# The volume per atom of Hg3Te2S (P3m1) as a function of strain along [0001] under uniaxial stress

At which strain along [0001] under uniaxial stress does Hg3Te2S (P3m1) have a volume per atom of 31.377 Å³, within 0.010 Å³? Calculations with PBEsol in Quantum ESPRESSO provide the answer. Runs exist for -0.75, 0, +0.75 and +1.5 % and for no other settings, so the question has to be answered on this grid.

At 0 %, the starting point, the result is 31.297 Å³. As stretching a crystal usually gives it more volume, and the present value is too low, the search moves towards +1.5 %. With this setting we obtain 31.468 Å³. A linear estimate based on the last two runs places the target at roughly +0.70 %. At +0.75 %, the closest setting we can use, the result is 31.381 Å³. This agrees with the target within the tolerance, which concludes the search.